Among 12 crystals that contain selenium, we look for one with a band gap of 0.598 eV, within 0.100 eV. The band gap is calculated with HSE03 using VASP 6.6.1, for one candidate after another. These calculations start from structures that had been relaxed with r2SCAN, not with the method used for the values themselves.

The table below gives the known mean atomic mass of each candidate.

| candidate | structure | mean atomic mass (u) |
|---|---|---|
| BeSe | zinc blende | 43.99 |
| Mn3BeSe4 | P-43m | 61.21 |
| Sr2PdSe3 | Immm | 86.43 |
| AlCuSeS | Pmm2 | 50.39 |
| Be4CdSe2S3 | R3m | 40.26 |
| Zn5Te3Se2 | C2/m | 86.76 |
| InSe | NiAs type | 96.90 |
| CdHg4Te4Se | I-4 | 150.41 |
| Mg5TeSeS3 | Imm2 | 42.43 |
| Hg5TeSeS3 | Imm2 | 130.57 |
| Na3Ag5Se4 | P-43m | 77.02 |
| ZrWSn2Se8 | C2/m | 95.35 |

Since earlier results for crystals that contain selenium show that a higher mean atomic mass mostly goes with a smaller band gap, we can use the mean atomic mass to guide the choice.

1. The first candidate is BeSe, with a band gap of 3.320 eV.
2. This is too high, so a crystal with a higher mean atomic mass comes next: Hg5TeSeS3, with 130.57 u. It gives 0.000 eV.
3. That is too low, so the next candidate should have a lower mean atomic mass: InSe, at 96.90 u. It gives 0.000 eV.
4. Below the target: a lower mean atomic mass is needed, and Na3Ag5Se4, at 77.02 u, gives 0.472 eV.
5. A linear estimate from the two most recent results suggests a mean atomic mass of roughly 71.71 u. The closest candidate left is Mn3BeSe4, at 61.21 u, which yields 1.906 eV.

After five runs, it is worth taking stock. The rule behind the search, together with the values computed so far, places the wanted mean atomic mass between 61.21 u and 77.02 u. None of the candidates left to try has a value in that interval, so the search stops at this point. Of the crystals computed, Na3Ag5Se4 came closest, at 0.472 eV.